In3As2P (Pmm2): the share of As replaced by Sb at which a target longitudinal speed of sound is reached

The question is at which share of As replaced by Sb the longitudinal speed of sound of In3As2P (Pmm2) reaches 3.89 km/s, within 0.02 km/s. It is answered by SevenNet-l3i5 calculations in SevenNet 0.13.0. Runs may be carried out at 25, 50, 75 and 100 %, and at no other settings.

A first run at 75 % gives 3.65 km/s. This lies below the target. To see which way to go, a second run is made at 100 %, which gives 3.57 km/s. The value moved away from the target. A run on the other side, at 50 %, gives 3.75 km/s. The last two runs are joined by a straight line, which meets the target at about 11 %. The nearest setting, 25 %, gives 3.90 km/s. The target of 3.89 km/s is reached within the tolerance. No further settings were tried.